## Band gap across crystals that contain sulfur: looking for a match to the target

Which of 9 crystals that contain sulfur has a band gap of 4.24 eV, within 0.20 eV? The band gap was calculated with MVS in VASP, one candidate at a time. The crystal structures were relaxed beforehand with r2SCAN, a different method from the one used for the values here. For each candidate the mean atomic mass is already known. It is listed here.

```
candidate  structure  mean atomic mass (u)
ZnS           P6_3mc                 48.72
Mg2SeS          P3m1                 39.91
Mg2SeS          R-3m                 39.91
Ti7NbS8        P-6m2                 42.78
MgHg2S3         Imm2                 86.94
NaGaS2         I-42d                 39.21
Hg4Te2SeS       P3m1                146.07
LiGaS2         I-42d                 35.20
GaInAg2S4      I-42m                 66.07
```

For crystals that contain sulfur, previous calculations suggest a simple rule: where the mean atomic mass is higher, the band gap is mostly smaller. The next candidate is picked accordingly.

Starting with Hg4Te2SeS, the calculated band gap is 0.23 eV.

The result lies below the target. We therefore moved to a lower mean atomic mass and tried GaInAg2S4 (66.07 u), which gives 1.42 eV.

That is too low, so a crystal with a lower mean atomic mass comes next: LiGaS2, with a mean atomic mass of 35.20 u. It gives 4.19 eV.

This crystal meets the target of 4.24 eV and is the one we wanted. The search took three runs.